# Matching a wanted band gap within crystals of space group Fmm2

We have 11 crystals of space group Fmm2 and want one whose band gap is 0.279 eV, give or take 0.060 eV. The band gap is calculated with HSE06 in VASP, one candidate at a time. For the geometry, we relied on structures relaxed earlier with PBEsol. The table gives the known mean atomic mass of each candidate.

| candidate | mean atomic mass (u) |
|---|---|
| Na2Ga2Te3Se | 81 |
| Cs2Ag2Br3Cl3 | 83 |
| CdAg2GeTe4 | 114 |
| Cs2Au2Br3Cl3 | 101 |
| Cs2MnH3F3 | 42 |
| Al2GaInSb2As2 | 79 |
| Na3SbAs2Br2 | 63 |
| Ca12Bi2Sb3PO3 | 64 |
| FeCu2SnS4 | 54 |
| Cs2Cu2Br3Cl3 | 74 |
| Al3InSb2As2 | 74 |

Earlier results for crystals of space group Fmm2 show that those with a higher mean atomic mass mostly have a smaller band gap. We use this to guide the choice.

Our first calculation, for FeCu2SnS4, gives 1.216 eV.

Too high. Going to a higher mean atomic mass, we tried Cs2Cu2Br3Cl3 (74 u) and got 0.257 eV.

This crystal meets the target of 0.279 eV, which completes the search.